## Crystals that contain titanium with a prescribed Debye temperature

Calculations with LDA in Quantum ESPRESSO, done one candidate at a time, are used to find which of 15 crystals that contain titanium has a Debye temperature of 812.87 K within 20.00 K. Each candidate's mean atomic mass, known beforehand, is given in the following table.

| candidate | structure | mean atomic mass (u) |
|---|---|---|
| Mg2TiSiO6 | R3 | 22 |
| Ti3CdC | Pm-3m | 54 |
| TiMnIrGe | F-43m | 92 |
| TiIr3 | Cu3Au type | 156 |
| TiPdGe | half-Heusler | 76 |
| Hf3TiB8 | P6/mmm | 56 |
| Hf2TiC3 | P-3m1 | 73 |
| TiAlCu2 | Heusler | 50 |
| Ti2CN | P4/mmm | 30 |
| Ti4C3N | Pm-3m | 30 |
| BaSrTi2O6 | Fm-3m | 42 |
| TiN | rock salt | 31 |
| TiAs | rock salt | 61 |
| TiNiGe | half-Heusler | 60 |
| TiAlN2 | P4/mmm | 26 |

Within crystals that contain titanium, earlier results link a higher mean atomic mass to a lower Debye temperature in most cases, which guides the choice of candidates.

The first candidate is Ti3CdC, with a Debye temperature of 579.25 K. The value is below the target. A candidate with a lower mean atomic mass, Mg2TiSiO6 at 22 u, gives 822.90 K. The search ends here, since this crystal meets the target of 812.87 K.